The question is which of 12 crystals of three elements has a minimum direct gap of 1.53 eV, to within 0.10 eV. To answer it, we calculate the minimum direct gap candidate by candidate, using PBE in the unnamed code.

Earlier calculations give us the volume per atom of every candidate, listed here:

| candidate | volume per atom (Å³) |
|---|---|
| HfSe2O6 (P2_1/c) | 16.9 |
| TaAgO3 (Fd-3m) | 14.6 |
| ScAlO3 (P4/mbm) | 9.6 |
| TiNiSn (half-Heusler) | 17.6 |
| Sc2Ge2Te5 (Cm) | 29.5 |
| Zr3HfSe8 (P-4m2) | 24.2 |
| CrHO2 (Pnma) | 8.3 |
| Hf3TiO8 (P-4m2) | 11.1 |
| MoTe3O12 (P4/m) | 13.4 |
| InCuO2 (Pna2_1) | 17.9 |
| ScGaN2 (C2) | 10.7 |
| LuTaO4 (P2/c) | 12.7 |

For crystals of three elements, a larger volume per atom mostly goes with a smaller minimum direct gap, as earlier results show. That helps us decide which candidate to try.

We begin with InCuO2, and the result is 0.54 eV.

Since the result is too low, the next candidate should have a smaller volume per atom. We take MoTe3O12 (13.4 Å³) and get 0.68 eV.

Too low. So we look for a smaller volume per atom and choose CrHO2, at 8.3 Å³. Its result is 1.50 eV.

So this is the crystal we were looking for, and the search stops here after three runs.